Among 11 crystals of space group P3m1, one with a Young's modulus of 84 GPa is sought. The tolerance is 9 GPa. Calculations use MACE-MPA-0+D3(BJ) in MACE and cover one candidate per run.

The volume per atom of each candidate is known from earlier calculations. The values are listed below.

```
candidate    volume per atom (Å³)
GaInS2                      24.21
MgZnCdO3                    13.43
Mg3ZnSe4                    25.29
Al2SeS                      23.43
In2SeS                      28.77
Zn3Hg3Te5S                  30.35
Al5GaN6                     10.60
Zn3Cd2HgTe6                 31.81
ScAlInN3                    10.73
ZrHfSeS3                    22.41
Sn2Se3S                     24.96
```

Guide for the search: earlier results for crystals of space group P3m1. In these, the Young's modulus is mostly lower where the volume per atom is larger.

First, Mg3ZnSe4 is tried. Its Young's modulus is 49 GPa. The value lies below the target. So the next candidate should have a smaller volume per atom. ZrHfSeS3 is chosen, at 22.41 Å³. Its result is 60 GPa. Since the value is too low, MgZnCdO3 follows. Its volume per atom of 13.43 Å³ is smaller. The calculation gives 81 GPa. This is the crystal looked for. The search concludes.